### Selecting a crystal by surface energy among films that contain thorium

We seek, among 12 films that contain thorium, one whose surface energy is 0.820 J/m² within 0.030 J/m², calculating the surface energy of one candidate at a time with PET-OMat-S in UPET.

Earlier calculations give the following values of mean nearest-neighbour distance for the candidates.

```
candidate      crystal structure    film  mean nearest-neighbour distance (Å)
ThWB4(010)                  Cmmm   4.8 Å                                 2.05
ThPdSn(110)         half-Heusler  11.9 Å                                 2.85
ThNi(100)                   Pnma   6.9 Å                                 2.72
ThRu2Ge2(100)             I4/mmm   4.2 Å                                 2.55
ThPd(001)                   Pnma  14.5 Å                                 2.92
ThN(001)               rock salt  15.4 Å                                 2.50
ThAg2(11-20)              P6/mmm   9.6 Å                                 2.96
ThPd2Si2(100)             I4/mmm   4.2 Å                                 2.54
Th2CoN3(100)                Immm   3.5 Å                                 2.07
ThHg2(11-20)            P6_3/mmc   7.2 Å                                 3.09
ThInNi(10-10)              P-62m  18.8 Å                                 2.82
ThCd2(10-11)              P6/mmm   8.0 Å                                 3.06
```

In earlier results for films that contain thorium, the surface energy is mostly lower where the mean nearest-neighbour distance is larger. This is used to select among the candidates.

The first candidate is ThWB4(010). Its surface energy: 2.142 J/m².

Too high, so a crystal with a larger mean nearest-neighbour distance is next: ThCd2(10-11), with mean nearest-neighbour distance 3.06 Å. It gives 0.820 J/m².

This meets the target of 0.820 J/m², so the search ends with this crystal.